The share of Ag replaced by Na is sought at which the bulk modulus of AgCl (rock salt) comes to 54 GPa, within 1 GPa. The bulk modulus is calculated with PET-OMAD-S in UPET 0.3.1. Runs can be made only at 0, 25, 50 and 100 %.

Starting at 50 %: 42 GPa.
Since the value is too low and one run cannot show the direction, the next run is at 100 %. It gives 25 GPa.
The linear estimate is about 15 %, and the nearest setting available is 25 %. It gives 48 GPa.
By a straight line through the last two points, the target lies at about 5 %. Next run at 0 %, the nearest possible setting, gives 53 GPa.
That meets the target of 54 GPa within the tolerance, so no further run is needed.